### The Young's modulus of crystals that contain hafnium and a search for a target value

This part looks for a crystal among 9 crystals that contain hafnium whose Young's modulus is 146.7 GPa, with a tolerance of 10.0 GPa. Candidates are calculated one after the other with SevenNet-l3i5, using SevenNet.

From previous calculations, the volume per atom is known for all of the candidates. These values are collected in the table.

```
candidate           volume per atom (Å³)
HfTa3Mn2Sb2 (Pm)                   18.00
Zr2Hf2Si3Ge (Pm)                   17.86
ZrHfSiC (R3m)                      16.02
Mg2ZrHfSi2 (P-3m1)                 18.19
Hf3Nb4C3N4 (Cm)                    11.61
Hf2Ta2NbC5 (R-3m)                  11.79
HfC (rock salt)                    12.57
HfTiV2Si8 (Amm2)                   14.33
HfZn4SnO8 (P2/m)                   12.10
```

For crystals that contain hafnium, previous calculations suggest that a larger volume per atom usually goes together with a smaller value of the Young's modulus. The search made use of this trend.

For the first candidate, ZrHfSiC, the calculated Young's modulus is 206.7 GPa.

Since the result is above the target, a crystal with a larger volume per atom is chosen next. This is Zr2Hf2Si3Ge, whose volume per atom is 17.86 Å³, and it gives 152.9 GPa.

Since this lies within the tolerance, this crystal is the one being searched for.